Our aim is to find the biaxial strain in the (001) plane at which FeCoNi (Imm2) has a volume per atom of 11.498 Å³, within 0.020 Å³. To this end we carry out a series of MEAM calculations in LAMMPS. We should keep in mind that runs are possible only at 0, +1, +2 and +3 %.

The search opens with a run at +3 %, which gives 11.758 Å³. To correct a value that is too high, we use the fact that stretching a crystal usually gives it more volume. It points to +2 % as the next setting, for which we find 11.618 Å³. A straight line through the last two runs reaches the target at about +1.1 %. The nearest available setting is +1 %, which gives 11.487 Å³. This meets the target of 11.498 Å³ within the tolerance, which brings the search to an end.